Which of 13 crystals that contain antimony has a bulk modulus of 196 GPa, within 4 GPa? We calculate the bulk modulus for one candidate at a time with SevenNet-0 in SevenNet.

From earlier calculations, the mean nearest-neighbour distance of every candidate is already known:

| candidate | mean nearest-neighbour distance (Å) |
|---|---|
| BSbO4 (I4_1/amd) | 1.59 |
| CuSbSO (R3m) | 2.24 |
| Li2TaSbO6 (R-3) | 2.00 |
| MnAlFeSb (P2_1) | 2.50 |
| BaTaSbO6 (P312) | 2.10 |
| Li3SbO4 (I4/mmm) | 2.03 |
| Co2SbAs (Cm) | 2.39 |
| AlGa2SbP2 (P3m1) | 2.41 |
| AlIn5Sb6 (Cm) | 2.82 |
| ThSbSe (P4/nmm) | 3.02 |
| Y4NbBi2SbSe14 (C2/m) | 2.77 |
| TiFeSb (half-Heusler) | 2.56 |
| Al12SbAs2P9 (Cm) | 2.39 |

Earlier results for crystals that contain antimony show that those with a larger mean nearest-neighbour distance mostly have a lower bulk modulus. This guides the choice of the next candidate.

The first candidate is TiFeSb, with a bulk modulus of 131 GPa. Since the value is too low, the next choice is Li2TaSbO6, with a smaller mean nearest-neighbour distance of 2.00 Å. The calculation returns 138 GPa. This is too low, so the next candidate has a smaller mean nearest-neighbour distance: BSbO4, at 1.59 Å. It gives 199 GPa. This crystal is the one the search looks for, so the search ends here.